The task is to pick from 10 crystals that contain lanthanum one whose formation energy is −1.3296 eV/atom, to within 0.0600 eV/atom. I run optPBE-vdW calculations in VASP for one candidate after another.

I start from the volumes per atom found in earlier calculations, listed here for each candidate.

```
candidate  structure  volume per atom (Å³)
La2BiTe     I4_1/amd                35.883
LaInAu2O4       C2/m                17.728
CaLa2MnO6        R-3                13.359
La2MnNiO6        R-3                11.857
LaScAu2O4       C2/m                16.958
La2PN         P4/nmm                24.470
LaAlAu2O4       C2/m                15.413
La2MnZnO6        R-3                12.175
La2AsN        P4/nmm                25.296
La2BiN        P4/nmm                28.127
```

In earlier results for crystals that contain lanthanum, the formation energy is mostly higher when the volume per atom is larger. This tells me which candidate to try.

My first choice is La2AsN, which gives −1.4831 eV/atom.

To bring the value up I need a larger volume per atom, so I calculate La2BiN (28.127 Å³) and find −1.3706 eV/atom.

With this I have found the crystal for the target of −1.3296 eV/atom after two runs.